Goal: find the strain along [010] under uniaxial stress at which the mean nearest-neighbour distance of Ge2N2O (Imm2) reaches 1.811 Å, within 0.001 Å. Calculations with PBE+D3 in CP2K are used to answer this. Only -3, -1.5, 0, +1.5 and +3 % are available as settings for the runs.

At −3 %, the first calculation returns 1.801 Å.

Because stretching a crystal usually moves its atoms apart, a value that is too low means stepping toward −1.5 %. Result: 1.803 Å.

The target should fall at about +4.5 %, going by a straight line through the last two runs. +3 % is the nearest available choice and gives 1.811 Å.

This meets the tolerance. Search finished.